Goal: a density of 4.731 g/cm³ for TaVS5 (Pm), within 0.030 g/cm³, set by pressure. All runs are PBEsol calculations in Quantum ESPRESSO. The answer must come from runs at 0, 1.5, 3 and 6 GPa, since these are the only settings that can be computed.

Starting at 1.5 GPa gives 4.792 g/cm³.

Pressure raises the density. As the value is too high, 0 GPa is the next setting to try. It gives 4.661 g/cm³.

Look at 0 GPa and 1.5 GPa. No other setting lies between them. The target of 4.731 g/cm³ falls between their results. But both results miss the tolerance. So the search ends with 1.5 GPa as the closest, at 4.792 g/cm³. Drawing a straight line between the two results gives about 0.8 GPa.